Finding the pressure that gives Ba2Na2H3F3 (P-4m2) the wanted density

The task here is to find the pressure at which Ba2Na2H3F3 (P-4m2) has a density of 5.0 g/cm³, allowing 0.1 g/cm³ either way. The calculations use PBEsol in GPAW. The settings at which I am able to carry out runs are 0, 3, 6 and 12 GPa.

I begin at 0 GPa, which gives 4.2 g/cm³.

My result is too low at this point. Since pressure raises the density, the next setting should be 3 GPa. It gives 4.5 g/cm³.

Fitting a straight line through the two latest runs, I estimate 8.0 GPa. At 6 GPa, the closest setting available, the value is 4.7 g/cm³.

If I draw a straight line through the last two results, it meets the target near 10.5 GPa. I run the closest available setting, 12 GPa, and obtain 5.1 g/cm³.

With this I have reached 5.0 g/cm³ within the tolerance, after four runs in all.